In this exercise we ask at which strain along [001] under uniaxial stress the mean nearest-neighbour distance of SnPbSeS (Pmm2) reaches 2.8598 Å, within 0.0008 Å. We answer it with PBEsol calculations in GPAW. For this exercise, a calculation can be done at -4.5, -3, -1.5 and 0 %, but not in between or beyond these values.

As a starting point we take 0 %, which gives 2.8563 Å. We began at one end of the range and got a value below the target. The search can only continue in one direction now. Trying −1.5 % gives 2.8602 Å. This meets the target of 2.8598 Å within the tolerance, which took two runs in all.